# Pressure as a means of setting the lattice parameter a of LiBr (rock salt)

We determine the pressure at which the lattice parameter a of LiBr (rock salt) reaches 5.33 Å to within 0.01 Å, using PBE+D3(BJ) calculations performed with GPAW. Calculations could be carried out only at 0, 0.5, 1 and 1.5 GPa.

A first calculation is made at 0 GPa, giving 5.39 Å. The value obtained so far is too high. Since pressure usually shortens the lattice parameters, the next run used 0.5 GPa, which gave 5.36 Å.

The straight line through the preceding two runs meets the target at roughly 1.00 GPa. At the nearest available setting, 1 GPa, the result is 5.33 Å. The result agrees with the target of 5.33 Å within the tolerance, which concludes the search.